# Dependence of the band gap of Cd4SiSnO8 (P2/m) on pressure

At what pressure does Cd4SiSnO8 (P2/m) have a band gap of 1.40 eV, within 0.01 eV? Calculations with LAK in VASP 6.6.1 answer this. Calculations are available only at the following settings: 0, 1.5, 3, 4.5 and 6 GPa.

The first run, at 0 GPa, gives 1.23 eV.
Too low a value at the very first setting, which lies at one end of the range, leaves settings on one side only. Of these, 3 GPa is tried next and gives 1.34 eV.
A straight line through the last two runs reaches the target at about 4.6 GPa. The nearest available setting is 4.5 GPa, which gives 1.40 eV.
That result meets the target of 1.40 eV within the tolerance, so no further runs are needed.